The search concerns which of 11 crystals of space group P-6m2 has an elastic constant C44 of 8.3 GPa to within 0.7 GPa. Candidates are evaluated one by one using PBE+D3(BJ) in VASP. Below, the candidates are given with the mean nearest-neighbour distance known from earlier calculations.

```
candidate	mean nearest-neighbour distance (Å)
TaNbW2Se8	2.564
GaSe	2.460
TiMoS4	2.408
TaWSe2S2	2.501
TiTaSe4	2.578
WMoTe2S2	2.567
WTeSe	2.633
AlBAsN	1.878
WMoTe4	2.720
TaMoSe2S2	2.496
AlInTe2	2.717
```

Earlier results for crystals of space group P-6m2 show that a larger mean nearest-neighbour distance mostly goes with a higher elastic constant C44, and this trend is used to guide the choice of candidates. Calculation of the first candidate, GaSe, gives 10.6 GPa. The result lies above the target, and the next candidate is therefore TiMoS4, whose mean nearest-neighbour distance is smaller at 2.408 Å. A value of 11.8 GPa is obtained. Against the rule of thumb, TiMoS4 gives a value further from the target. The mean nearest-neighbour distance is therefore not the only relevant factor, and further candidates are examined. A smaller mean nearest-neighbour distance is sought next because the value is too high, and AlBAsN, with a mean nearest-neighbour distance of 1.878 Å, gives 8.6 GPa. This result is within the tolerance, so this crystal was identified as the one sought.